For BaSr2Ti3O9 (P4/mmm), the biaxial strain in the (001) plane required for a strain normal to the plane of −0.5 % within 0.1 % is located by successive PET-OMat-S runs in UPET. Calculations are available only at the following settings: -1.6, -0.8, +0.8 and +1.6 %.

The search starts at −1.6 %, giving 1.1 %. It is known that a crystal that is stretched in a plane usually gets thinner across it. As the value so far is too high, the search moves to +0.8 %, which gives −0.5 %. The target of −0.5 % is thus reached within tolerance after two runs.